For GeSnO4 (Cmmm), the volume per atom should come to 10.76 Å³, within 0.01 Å³, and the task is to find the strain along [001] under uniaxial stress that does this. Calculations are made with PET-MAD-S 1.6 in UPET. For reference, the settings that can be run are 0, +1, +2 and +3 %. Values in between cannot be computed directly.

I start at 0 %, which gives 10.68 Å³.

The value so far is too low. Since stretching a crystal usually gives it more volume, the next run moves to +2 %, which gives 10.76 Å³.

That is close enough to the target of 10.76 Å³, and the search stops after two runs.